The question was at which pressure the maximum zone-centre phonon frequency without LO shift of BaO (rock salt) came to 102.39 cm⁻¹, within 1.00 cm⁻¹. This was answered by PBEsol calculations in GPAW. Only the settings 0, 1, 2 and 4 GPa were available for runs.

A first calculation at 0 GPa gave 94.94 cm⁻¹. The first run had used a setting at one end of the range, and its result was too low. Only settings on one side were left, so 1 GPa came next. It gave 102.59 cm⁻¹. The search ended here, since the result was inside the tolerance. Total: two runs.